Screening crystals of four elements for a target refractive index

A refractive index of 2.5, with a tolerance of 0.1, is to be found among 8 crystals of four elements. Each candidate is calculated separately with PBEsol in VASP. The following table lists the previously calculated minimum direct gap of each candidate.

| candidate | minimum direct gap (eV) |
|---|---|
| HfSi4GeN8 (I-4) | 2.5 |
| Cs2KYCl6 (Fm-3m) | 5.1 |
| Cs2SrV4O12 (P4/mmm) | 2.6 |
| Be3CdSeS3 (P3m1) | 2.1 |
| K3Mo2ClO7 (P6_3/mmc) | 3.3 |
| Mg4ZrSnO8 (P2/m) | 3.5 |
| NaAsCO (R3m) | 3.0 |
| YAlGaN3 (Imm2) | 1.5 |

Among crystals of four elements, refractive index mostly falls as minimum direct gap rises according to earlier results. This trend was used to pick the next candidate.

1. A first calculation for K3Mo2ClO7 yields 1.7.
2. The value is too low. A candidate with a smaller minimum direct gap, YAlGaN3 at 1.5 eV, was calculated next and yields 2.5.

The result lies within tolerance, so this is the crystal being searched for.